Goal: a maximum zone-centre phonon frequency without LO shift of 274 cm⁻¹, within 30 cm⁻¹, among 14 crystals of space group R-3c. The maximum zone-centre phonon frequency without LO shift comes from PET-MAD-S 1.6 calculations in UPET, one candidate at a time. The candidates and their known mean atomic masses are:

```json
[
  {"candidate": "YAlO3", "mean atomic mass (u)": 32.78},
  {"candidate": "Al2S3", "mean atomic mass (u)": 30.03},
  {"candidate": "Au2I3", "mean atomic mass (u)": 154.93},
  {"candidate": "WSbAs3", "mean atomic mass (u)": 106.07},
  {"candidate": "In2S3", "mean atomic mass (u)": 65.16},
  {"candidate": "Ga2S3", "mean atomic mass (u)": 47.13},
  {"candidate": "InWAs3", "mean atomic mass (u)": 104.69},
  {"candidate": "MgSiO3", "mean atomic mass (u)": 20.08},
  {"candidate": "ScBS3", "mean atomic mass (u)": 30.39},
  {"candidate": "Y2O3", "mean atomic mass (u)": 45.16},
  {"candidate": "Sr3Mo2O9", "mean atomic mass (u)": 42.77},
  {"candidate": "MgCO3", "mean atomic mass (u)": 16.86},
  {"candidate": "Sc2O3", "mean atomic mass (u)": 27.58},
  {"candidate": "Ti2O3", "mean atomic mass (u)": 28.75}
]
```

For crystals of space group R-3c, those whose mean atomic mass is higher have mostly had a maximum zone-centre phonon frequency without LO shift that is lower, according to earlier results. That guides which candidate comes next.

The first candidate is Al2S3, and its maximum zone-centre phonon frequency without LO shift comes out as 425 cm⁻¹. Too high, so I pick Ga2S3, whose mean atomic mass is higher at 47.13 u. Its result is 378 cm⁻¹. Since the value is too high, a higher mean atomic mass is needed. In2S3 has 65.16 u and gives 345 cm⁻¹. A linear estimate from the last two results gives a mean atomic mass of about 103.95 u. The closest remaining candidate is InWAs3 (104.69 u). Its result is 282 cm⁻¹. That matches the target of 274 cm⁻¹, and the search stops after four runs.